To find a crystal with a maximum zone-centre phonon frequency without LO shift of 614.9 cm⁻¹, within 10.0 cm⁻¹, among 9 crystals of space group P4/mmm, we calculate the maximum zone-centre phonon frequency without LO shift of the candidates one by one, with PBEsol in the unnamed plane-wave code.

Before choosing, we list the mean nearest-neighbour distance of each candidate, which earlier calculations have already provided.

```
candidate,mean nearest-neighbour distance (Å)
HfTiC2,2.2284
ZrHfO4,2.1862
Al4CuIr5,2.5525
TaNbP2,2.5064
Y2Sc5AlN8,2.1918
BaLa2HfO6,2.3669
ZrAlCN,2.2082
Mn4Co3Pt,2.4729
Fe5Ni4Pt,2.4879
```

For crystals of space group P4/mmm, earlier results suggest that where the mean nearest-neighbour distance is larger, the maximum zone-centre phonon frequency without LO shift is mostly lower. That points us toward the next candidate. First we calculate Y2Sc5AlN8 and obtain 639.9 cm⁻¹. Too high. The next candidate, ZrAlCN, has a larger mean nearest-neighbour distance of 2.2082 Å and gives 610.0 cm⁻¹. So this is the crystal in question, and no further candidates need to be checked.